The aim is to establish, by PBEsol calculations in VASP 6.6.1, the biaxial strain in the (100) plane at which the density of Nb2Co7 (C2/m) equals 9.475 g/cm³ to within 0.004 g/cm³. The settings that can be calculated are -1.6, -0.8, 0, +0.8 and +1.6 %. Values in between cannot be run.

At +1.6 % the result is 9.467 g/cm³.

The value so far is too low. Since stretching a crystal usually lowers its density, the next setting is +0.8 %, on the side this indicates. It gives 9.476 g/cm³.

This meets the target of 9.475 g/cm³ within tolerance. The search is complete after two runs.